# The effective electron mass of crystals that contain aluminium: looking for a target value

The question in this section is which of 9 crystals that contain aluminium has an effective electron mass of 0.21 mₑ, to within 0.01 mₑ. The effective electron mass was calculated one candidate at a time with TPSS in VASP.

The following table shows the minimum direct gap of each candidate, which was obtained in earlier calculations.

<table>
<tr><th>candidate</th><th>minimum direct gap (eV)</th></tr>
<tr><td>AlGa2N3 (P3m1)</td><td>2.2</td></tr>
<tr><td>AlP (zinc blende)</td><td>3.5</td></tr>
<tr><td>Al2Ga3N5 (I-4m2)</td><td>2.4</td></tr>
<tr><td>AlAs (wurtzite)</td><td>1.9</td></tr>
<tr><td>LiAlO2 (I4_1/amd)</td><td>6.4</td></tr>
<tr><td>AlAs (zinc blende)</td><td>2.2</td></tr>
<tr><td>MgAlSe2I (P2/m)</td><td>1.5</td></tr>
<tr><td>Al3As2P (P3m1)</td><td>2.4</td></tr>
<tr><td>AlGaIn2N4 (Pm)</td><td>0.5</td></tr>
</table>

For crystals that contain aluminium, earlier results suggest that a larger minimum direct gap usually goes with a larger effective electron mass. This trend helped to decide which candidate to try next.

First, AlGaIn2N4 was calculated, and the result is 0.08 mₑ. As this is too low, a crystal with a larger minimum direct gap was needed, and Al2Ga3N5, at 2.4 eV, gives 0.21 mₑ. The result is within the tolerance of the target, which means this is the crystal being looked for. The search took two runs.